### Which of the crystals that contain cadmium has the wanted formation energy

We search among 11 crystals that contain cadmium for one with a formation energy of -0.46 eV/atom within 0.03 eV/atom, computing one candidate after the other with PBEsol in the unnamed code.

Earlier calculations give the mean nearest-neighbour distance of each candidate, as the following table lists.

```
candidate     structure  mean nearest-neighbour distance (Å)
Cd2Co3Ni3N2        P4mm                                 2.05
Mg6CdO7            R-3m                                 2.13
Zn3CdS4            P3m1                                 2.34
Cd3Cu        Cu3Au type                                 2.93
Zn3CdTe4          P-43m                                 2.66
MgZnIn3Cd3           P1                                 3.03
YCdPt2P          P4/nmm                                 2.63
MgCd4Te3Se2         R3m                                 2.69
Mg4Zn3CdTe8         R3m                                 2.69
Zn2CdSe3     I2_12_12_1                                 2.50
CdSnSeS             R3m                                 2.79
```

Among crystals that contain cadmium, a larger mean nearest-neighbour distance mostly goes with a higher formation energy, according to earlier results. This guides our choice of candidates. A first calculation for YCdPt2P yields -0.65 eV/atom. That is too low, so we take a crystal with a larger mean nearest-neighbour distance: MgCd4Te3Se2, with 2.69 Å. It gives -0.54 eV/atom. The result falls short of the target. Next comes CdSnSeS, whose mean nearest-neighbour distance is larger at 2.79 Å, and it yields -0.47 eV/atom. This meets the target -0.46 eV/atom, so this crystal is the one we look for. The search ends after three runs.